The aim is to find the pressure at which ZnBeGe2N4 (I-4) has a mean nearest-neighbour distance of 1.856 Å (within 0.001 Å), using BEEF-vdW calculations carried out with VASP. Runs are restricted to 0, 1.5, 3 and 4.5 GPa.

A value of 1.861 Å is obtained in the first run, at 0 GPa. The value obtained so far is too high. Since pressure usually brings the atoms closer together, the next run uses 1.5 GPa, which gives 1.855 Å.

Since this is within the tolerance, no further runs are needed, and the search is complete after two runs. An interpolation between the runs places the exact value of 1.856 Å at roughly 1.25 GPa.